We sought the share of Ni replaced by Co at which the net spin moment per atom of LaZnNi4 (P-6m2) reaches 0.587 μB to within 0.030 μB, using PBEsol calculations in VASP 6.6.1. Runs are available at 12.5, 50, 75 and 100 % and at no other settings.

The search started at 50 %, where the value obtained was 0.394 μB.
The result lies below the target. To establish the trend, a second point was calculated at 12.5 %, giving 0.128 μB.
From a linear estimate through the last two runs, the target should be reached at roughly 77 %. At 75 %, the closest accessible setting, the value was 0.581 μB.
With this value inside the tolerance, the search was concluded.

The runs set out above are listed again below, in the order in which they were completed.

```
share replaced (%)  net moment per atom (μB)
50                                     0.394
12.5                                   0.128
75                                     0.581
```